Among 14 crystals that contain iron, a crystal with a transverse speed of sound of 2.796 km/s, within 0.040 km/s, was sought. Candidates were calculated one after another using EAM in LAMMPS.

Values of mean nearest-neighbour distance for each candidate, taken from earlier calculations, were as follows.

| candidate | structure | mean nearest-neighbour distance (Å) |
|---|---|---|
| Fe2CoNi | Imm2 | 2.51 |
| AlFeNi6 | P4/mmm | 2.49 |
| Fe5CoNi4 | C2/m | 2.51 |
| Fe3Pt | Cu3Au type | 2.57 |
| Fe3Co3Ni2 | Pmmm | 2.51 |
| FeCo3Pt4 | P-4m2 | 2.57 |
| Fe3Pd2Pt | P4/mmm | 2.63 |
| Fe5Ni2Pt3 | P4/mmm | 2.52 |
| FeCoPd | I4mm | 2.53 |
| FeCo2Pt | P4/mmm | 2.56 |
| Fe7W | Im-3m | 2.50 |
| Fe3Pd5 | Pm | 2.62 |
| Fe7NiPt8 | Cmmm | 2.61 |
| FeNiPdPt | R3m | 2.56 |

In earlier results for crystals that contain iron, a lower transverse speed of sound was mostly found where the mean nearest-neighbour distance was larger. This trend guided the search.

The first candidate was Fe7NiPt8, with a transverse speed of sound of 1.868 km/s.

To bring the value up toward the target, AlFeNi6 was taken next for its smaller mean nearest-neighbour distance of 2.49 Å. The result was 2.797 km/s.

The tolerance was met with this crystal, and the search ended.